## Screening crystals of three elements by effective hole mass

Among 11 crystals of three elements, one with an effective hole mass of 2.799 mₑ is sought, within 0.100 mₑ. The candidates are calculated one by one with PBE in CP2K 2026.2.

Each candidate has a known band gap from previous calculations. The table shows these values.

| candidate | band gap (eV) |
|---|---|
| MgSiO3 (R-3c) | 3.61 |
| Lu2CdSe4 (spinel) | 0.63 |
| NbVO5 (Pmc2_1) | 1.49 |
| Y3Si6N11 (P4bm) | 3.07 |
| MoPbO4 (I4_1/a) | 2.67 |
| Si4Ge5Sn (Cm) | 0.30 |
| Ca2SeS (P4/mmm) | 2.40 |
| Sc2ZnO4 (R3m) | 2.76 |
| ScTaO4 (C2/m) | 3.60 |
| CaCN2 (R-3m) | 3.57 |
| LuTaO4 (I-4m2) | 2.56 |

The choice of candidate relies on earlier results for crystals of three elements. In those results, the effective hole mass is mostly larger where the band gap is larger. The first crystal tried is Lu2CdSe4, with an effective hole mass of 0.289 mₑ. This is too low. So a crystal with a larger band gap is next: Ca2SeS, with 2.40 eV. It gives 0.439 mₑ. The value falls short of the target. The search moves to a larger band gap. MgSiO3 has 3.61 eV and gives 2.764 mₑ. This crystal is the one that was searched for.